Target: a mean nearest-neighbour distance of 2.4057 Å, within 0.0400 Å. Candidates: 10 crystals that contain lutetium. Method: r2SCAN in VASP 6.6.1, one candidate per run.

The mean atomic mass is already known for every candidate:

```json
[
  {"candidate": "Ba2LuCu3O6", "structure": "P4/mmm", "mean atomic mass (u)": 61.36},
  {"candidate": "LuGaO3", "structure": "cubic perovskite", "mean atomic mass (u)": 58.54},
  {"candidate": "Cs2LuAuI6", "structure": "P4/mmm", "mean atomic mass (u)": 139.92},
  {"candidate": "Sr2LuFeO6", "structure": "Fm-3m", "mean atomic mass (u)": 50.20},
  {"candidate": "LuYAl2O6", "structure": "R32", "mean atomic mass (u)": 41.38},
  {"candidate": "LuScO3", "structure": "P3m1", "mean atomic mass (u)": 53.58},
  {"candidate": "LuScAlInO6", "structure": "R3", "mean atomic mass (u)": 45.77},
  {"candidate": "LuTlO2", "structure": "R-3m", "mean atomic mass (u)": 102.84},
  {"candidate": "LuAg2", "structure": "I4/mmm", "mean atomic mass (u)": 130.24},
  {"candidate": "LuCo6Ge6", "structure": "P6/mmm", "mean atomic mass (u)": 74.18}
]
```

Within crystals that contain lutetium, earlier results indicate that the mean nearest-neighbour distance is mostly larger where the mean atomic mass is higher. This guides which candidate comes next.

For LuGaO3, the first candidate, the mean nearest-neighbour distance comes out as 2.0472 Å.

This is too low, so the next candidate has a higher mean atomic mass: LuTlO2, at 102.84 u. It gives 2.4146 Å.

This crystal fits the target, and no further candidates are needed.